The aim is to identify the pressure for which Al (fcc) exhibits a lattice parameter a of 3.888 Å within 0.010 Å. The calculations employ rSCAN as implemented in GPAW 26.7.0. In the present work, only the settings 0, 3, 6 and 12 GPa were accessible to calculation.

The search starts at 0 GPa and returns 4.000 Å. The value obtained so far is too high. Since pressure usually shortens the lattice parameters, the next run used 3 GPa, which gave 3.958 Å. The straight line through the preceding two runs meets the target at roughly 8.0 GPa. At the nearest available setting, 6 GPa, the result is 3.922 Å. The result approached the target without attaining it, and the next setting, 12 GPa, lies further on. It returns 3.861 Å. The search concludes without a suitable setting. Between the neighbouring settings 6 GPa and 12 GPa the result passes through the target of 3.888 Å, yet neither value is within the tolerance. Of the two, 12 GPa comes closest, with 3.861 Å, and a linear estimate places the target at roughly 9.3 GPa.